# Finding the strain along [001] under uniaxial stress at which MgZnSeS (Pmm2) reaches a given volume per atom

At which strain along [001] under uniaxial stress does the volume per atom of MgZnSeS (Pmm2) reach 23.517 Å³, within 0.009 Å³? Calculations with PET-OMat-S in UPET answer this. The possible settings are -1, 0, +1 and +2 %, and no others.

The first run, at 0 %, gives 23.398 Å³. So far the result is too low, and stretching a crystal usually gives it more volume. The search therefore moves to +2 %, with 23.514 Å³. The target, 23.517 Å³, is met within tolerance, and the search ends.